# A screen of crystals of three elements for a given mean nearest-neighbour distance

This record asks which of 16 crystals of three elements has a mean nearest-neighbour distance of 1.87 Å, to within 0.04 Å. The mean nearest-neighbour distance is calculated for one candidate at a time with optB88-vdW in SIESTA.

For reference, the mean atomic mass of every candidate is given below.

| candidate | mean atomic mass (u) |
|---|---|
| K5Br2Cl3 (Immm) | 46 |
| Ta3Nb4W (Pmmm) | 137 |
| K2MgCl4 (I4/mmm) | 35 |
| HfTiO4 (Pmmn) | 48 |
| Y2InN3 (P-3m1) | 56 |
| Zn2SiO4 (Cmmm) | 32 |
| HfSnS4 (P2/m) | 71 |
| Ba3SbN (P6_3/mmc) | 110 |
| SrZrO3 (cubic perovskite) | 45 |
| Ni3Cu3Sn2 (Pmm2) | 76 |
| KH2N (P4_2/ncm) | 14 |
| HfSiO4 (Cmmm) | 45 |
| Sb4SeS (P-3m1) | 100 |
| TaMoS4 (P-6m2) | 68 |
| V2Ir3Ru3 (R-3m) | 123 |
| W3Te4S2 (P1) | 125 |

Earlier results for crystals of three elements show that those with a higher mean atomic mass mostly have a larger mean nearest-neighbour distance, and this guided the choice of candidates.

KH2N is calculated first and gives 1.49 Å. As the result falls short of the target, the next candidate has a higher mean atomic mass. SrZrO3 (45 u) yields 2.26 Å. On a linear estimate the target corresponds to a mean atomic mass of about 29 u. Among those left, Zn2SiO4 lies closest with 32 u. Its result is 1.84 Å. That matches 1.87 Å closely enough, so the search stops after three runs.